# Selecting from crystals of space group C2/m by their effective hole masses

The task is to find, among 14 crystals of space group C2/m, one whose effective hole mass is 0.72 mₑ within 0.08 mₑ. Candidates are calculated one by one with PBE, using VASP 6.6.1.

As a starting point, the minimum direct gap of each candidate is taken from earlier calculations and shown in the table.

```
candidate   minimum direct gap (eV)
Sr4NbAlO8                       2.6
NaAu3S2                         1.2
LiAg3I4                         1.3
KYC4                            2.6
Si3SnO8                         3.1
ZrHfSn2S8                       0.4
Si3CO8                          3.2
Mg4ZnSe5                        1.2
Ba2LaNbSe6                      0.4
TiZnTl2S4                       0.5
Zr3HfO8                         3.6
Bi4PBrO4                        0.4
Pb2SO5                          3.2
Mg4ZnO5                         3.7
```

Earlier results for crystals of space group C2/m show that those with a larger minimum direct gap mostly have a larger effective hole mass. This trend guides the choice of candidates. The search starts with Si3SnO8. Its effective hole mass is 1.38 mₑ. With the last value too high, Sr4NbAlO8 is taken next, as its minimum direct gap (2.6 eV) is smaller. The calculation yields 2.89 mₑ. Against expectation, the calculation for Sr4NbAlO8 leads away from the target. Since the minimum direct gap does not account for everything, more candidates have to be tried. With the last value too high, ZrHfSn2S8 is taken next, as its minimum direct gap (0.4 eV) is smaller. The calculation yields 0.74 mₑ. Thus ZrHfSn2S8 is the crystal sought, with a value of 0.74 mₑ, found after three runs.